## Shear modulus across crystals of space group C2/m: locating a wanted value

Our target is a shear modulus of 101.4 GPa, with a tolerance of 5.0 GPa, somewhere among 14 crystals of space group C2/m. We calculate the candidates one by one with PET-OMat-S in UPET.

For each candidate, the mean nearest-neighbour distance is already available from earlier calculations. The values are as follows.

\begin{tabular}{lr}
\hline
candidate & mean nearest-neighbour distance (Å) \\
\hline
Na2Cu2WO6 & 2.0231 \\
Pb7Te6Se & 3.2242 \\
Ta3Te4 & 2.7928 \\
Sc5InN6 & 2.2396 \\
Mg2MnB6 & 1.9470 \\
Zr2Si3Sb & 2.6114 \\
Cu3AuSn4 & 2.6420 \\
Li4NiPdAs4 & 2.5479 \\
Na2LiBi3S6 & 2.8384 \\
MnSnSb2O8 & 1.9287 \\
Li3Al2NiO6 & 1.9461 \\
FeAuB8 & 1.7743 \\
HgPdPtTe3 & 2.7025 \\
Ta3NbC4 & 2.2351 \\
\hline
\end{tabular}

To choose the next candidate, the workflow relies on earlier results for crystals of space group C2/m: in these, a larger mean nearest-neighbour distance mostly comes with a lower shear modulus.

For the first candidate, Cu3AuSn4, the calculation gives 30.6 GPa.

That is too low, so the next candidate has a smaller mean nearest-neighbour distance: Na2Cu2WO6, with 2.0231 Å. It gives 38.9 GPa.

Since the value is too low, we pick MnSnSb2O8, whose mean nearest-neighbour distance is smaller at 1.9287 Å. The calculation gives 25.1 GPa.

Against the rule of thumb, MnSnSb2O8 takes us further from the target. Clearly other factors matter besides the mean nearest-neighbour distance, so the search continues. Since the value is too low, we pick FeAuB8, whose mean nearest-neighbour distance is smaller at 1.7743 Å. The calculation gives 104.1 GPa.

This is the crystal the search was looking for.